For 12 crystals of space group Fmm2 that contain germanium, PET-OMat-S calculations in UPET 0.3.1 determine the formation energy one crystal at a time until one matches −0.269 eV/atom within 0.020 eV/atom.

Each candidate already has a mean nearest-neighbour distance from earlier calculations. The table collects these values.

```json
[
  {"candidate": "Si3Ge2C3", "mean nearest-neighbour distance (Å)": 2.0008},
  {"candidate": "Si2Ge3Sn2C", "mean nearest-neighbour distance (Å)": 2.2193},
  {"candidate": "Fe2SiGe3", "mean nearest-neighbour distance (Å)": 2.4965},
  {"candidate": "Si2GeSn", "mean nearest-neighbour distance (Å)": 2.4703},
  {"candidate": "Hf2Si2Ge3C", "mean nearest-neighbour distance (Å)": 2.2097},
  {"candidate": "W3Si4Ge2", "mean nearest-neighbour distance (Å)": 2.6241},
  {"candidate": "Si3Ge4SnC8", "mean nearest-neighbour distance (Å)": 1.9549},
  {"candidate": "W5Si9Ge", "mean nearest-neighbour distance (Å)": 2.6128},
  {"candidate": "Mo10Si3Ge3", "mean nearest-neighbour distance (Å)": 2.5419},
  {"candidate": "Li6Zn2Ir6GeSn", "mean nearest-neighbour distance (Å)": 2.5881},
  {"candidate": "SiGe4Sn3C8", "mean nearest-neighbour distance (Å)": 2.0087},
  {"candidate": "Cs4Ge3S3", "mean nearest-neighbour distance (Å)": 2.8594}
]
```

In earlier results, crystals of space group Fmm2 that contain germanium whose mean nearest-neighbour distance is larger mostly show a formation energy that is lower. The choice of candidates relies on this.

The search begins with Cs4Ge3S3, which gives −0.573 eV/atom. The result falls short of the target. We pick Li6Zn2Ir6GeSn, with a smaller mean nearest-neighbour distance of 2.5881 Å, and obtain −0.256 eV/atom. The result falls within the tolerance of the target, so this crystal is the one sought, found after two runs.